Goal: among 11 crystals that contain platinum, one with a bulk modulus of 100.0 GPa, within 6.0 GPa. The bulk modulus is calculated per candidate with PBE in VASP 6.6.1. Earlier calculations give the formation energy for every candidate. These values are collected in the following table.

```
candidate	structure	formation energy (eV/atom)
Ni3Pt	Cu3Au type	-0.0728
NaLiPtH4	I-4m2	-0.3711
CaPt2	cubic Laves	-0.9347
PtSn3S8	R-3m	-0.3795
PdPtSi2	Pmc2_1	-0.6036
Y2Pt2SbAs	R3m	-1.1682
Fe3Co2Pt	P4/mmm	-0.0887
Fe3Pd2Pt	P4/mmm	-0.1157
LiGa2Pt	Heusler	-0.6156
PtSb	NiAs type	-0.4127
Cu3Pt	Cu3Au type	-0.1374
```

Within crystals that contain platinum, earlier results show that the bulk modulus is mostly higher when the formation energy is higher. Candidates are chosen with this in mind.

First we calculate PtSb: the bulk modulus is 124.5 GPa. This is too high, so the next candidate has a lower formation energy: PdPtSi2, with −0.6036 eV/atom. It gives 162.0 GPa. The result for PdPtSi2 moved away from the target, against the rule of thumb. The formation energy is therefore not all that counts, and the search goes on. Since the value is above the target, the next choice is CaPt2, whose formation energy is lower at −0.9347 eV/atom. The result is 133.7 GPa. Since the value is above the target, the next choice is Y2Pt2SbAs, whose formation energy is lower at −1.1682 eV/atom. The result is 99.7 GPa. This is the crystal the search was looking for.